This section determines the biaxial strain in the (0001) plane at which V2CoRuSi2 (R-3m) attains a volume per atom of 14.497 Å³, with a tolerance of 0.008 Å³. All runs use SevenNet-0 in SevenNet 0.13.0. The available runs are limited to -1.5, -1, -0.5 and 0 %.

The search starts at 0 %, where the value is 14.575 Å³.

The current value is too high. Since stretching a crystal usually gives it more volume, the setting should move accordingly. The next run uses -1 %. Its value is 14.460 Å³.

A linear estimate from the last two runs puts the target near -0.68 %. We run at -0.5 %, the closest available setting, and obtain 14.501 Å³.

This lies within the tolerance. The search ends here.